The runs below search 9 crystals that contain palladium for one with a formation energy of -0.9578 eV/atom, within 0.0400 eV/atom. Candidates are taken in turn, and each is calculated with PBE in the unnamed code. Values of the volume per atom for all candidates, taken from earlier calculations, appear in the following table.

```
candidate            volume per atom (Å³)
Pd2SiGe (P2_1)                     15.780
AgAu2Pd (F-43m)                    17.296
CoNi6Pd (P4/mmm)                   11.511
Nb3CoPd2Ge3 (Amm2)                 15.535
Co3PdSi3Ge (R3)                    12.135
FePd6Pt (Cmcm)                     15.070
Zr4Pd3PtSi2Ge2 (Pm)                16.981
Zr4Pd3PtGe4 (Pm)                   17.381
CoPd (R-3m)                        13.382
```

Since earlier results for crystals that contain palladium show that those with a larger volume per atom mostly have a lower formation energy, the volume per atom served as a guide in choosing the next candidate. A first calculation, for Pd2SiGe, returns -0.3689 eV/atom. Being above the target, this calls for a larger volume per atom. The next candidate is therefore Zr4Pd3PtGe4, whose volume per atom of 17.381 Å³ leads to -0.9343 eV/atom. This crystal is therefore the one the search was looking for, found after two runs.